### On finding a specified lattice parameter b among crystals of space group P2 that contain oxygen

The target is a lattice parameter b of 5.0189 Å, with a tolerance of 0.0400 Å, and the candidates are 9 crystals of space group P2 that contain oxygen. Their lattice parameter b is calculated individually with PET-OMAD-S+D3(BJ) in UPET 0.3.1. Known values of the mean atomic mass for the candidates are as follows.

| candidate | mean atomic mass (u) |
|---|---|
| InCuW2O8 | 56 |
| ZrGePbO6 | 52 |
| HfGePbO6 | 62 |
| MgZnW2O8 | 49 |
| NaInW2O8 | 53 |
| HfTi3O8 | 38 |
| InAgW2O8 | 60 |
| SnSiO4 | 35 |
| LiInW2O8 | 51 |

Earlier results for crystals of space group P2 that contain oxygen show that those with a higher mean atomic mass mostly have a larger lattice parameter b. This guides the choice of the next candidate. The first calculation, for ZrGePbO6, yields a lattice parameter b of 6.4622 Å. The result exceeds the target. The next candidate is therefore SnSiO4, whose mean atomic mass is lower at 35 u. Its result is 5.0356 Å. The crystal sought has thereby been found, after two runs in total.